This page records a search for the biaxial strain in the (0001) plane that brings the mean nearest-neighbour distance of Ga4TeSe2S (P3m1) to 2.4833 Å (tolerance 0.0020 Å), using PBE+D3(BJ) as implemented in GPAW. The available settings are limited to -1.5, 0, +1.5 and +3 %.

At 0 %, the initial calculation yields 2.4738 Å. The result up to this point is too low. Given that stretching a crystal usually moves its atoms apart, the setting +1.5 % is taken next, and it gives 2.4847 Å. This agrees with the target of 2.4833 Å within the tolerance, and the search ends after two runs. By interpolation between the calculated points, the value 2.4833 Å corresponds to approximately +1.31 %.